Which of 9 films that contain oxygen has an electron affinity of 0.8 eV, within 0.1 eV? I calculate the electron affinity one candidate at a time with RPBE in SIESTA. Before these calculations, all structures were relaxed with PBEsol. For each candidate, the band gap is already known from earlier calculations:

| candidate | crystal structure | film | band gap (eV) |
|---|---|---|---|
| HfTiO4(100) | C2/m | 10.1 Å | 2.309 |
| AlInO3(010) | Cc | 6.1 Å | 2.169 |
| GeSnO4(001) | P2_1/c | 4.9 Å | 1.095 |
| NbVO5(010) | Cm | 9.3 Å | 1.670 |
| Ti3Zn2O8(0001) | R-3m | 14.1 Å | 2.297 |
| LiAlO2(001) | P4_12_12 | 7.8 Å | 3.922 |
| YCrO3(100) | Pnma | 11.1 Å | 0.582 |
| NaScO2(11-20) | R-3m | 7.9 Å | 3.199 |
| Mg4ZnO5(001) | Immm | 7.5 Å | 1.687 |

Guide for the choice: in earlier results for films that contain oxygen, crystals with a larger band gap have mostly had a smaller electron affinity.

Starting with Ti3Zn2O8(0001), I obtain 4.0 eV.

Too high. I pick NaScO2(11-20), with a larger band gap of 3.199 eV, and get 0.8 eV.

It matches the target of 0.8 eV, and I stop after two runs.